So here's the problem: for ZnTe (P6_3mc), what strain along [0001] under uniaxial stress gives a minimum direct gap of 1.234 eV, to within 0.005 eV? We'll work it out with PBEsol calculations in GPAW. We can only run the calculation at a fixed set of settings, namely -1, -0.5, 0, +0.5 and +1 %.

The first run, at 0 %, gives 1.297 eV. The result is too high. To find out which direction helps, we make a second run at +0.5 %, which comes out at 1.266 eV. If we draw a straight line through the last two runs, it reaches the target at about +1.02 %. The nearest setting we can use is +1 %, and that gives 1.234 eV. This is close enough to the target of 1.234 eV, and we can stop.